For NbN (I4_1md), the question is which share of Nb replaced by Ta gives a Debye temperature of 794 K, within 9 K. Calculations with PBE, run in the unnamed code, are used to answer it. Calculations are available only at the following settings: 0, 25, 50, 75 and 100 %.

At 100 %, the starting point, the result is 612 K. Run one used an extreme setting and fell short of the target. With only one direction left to try, 50 % came next and gave 681 K. The direction was right but the step too short. A run further on, at 0 %, gives 792 K. Since this lies within the tolerance, the search is finished.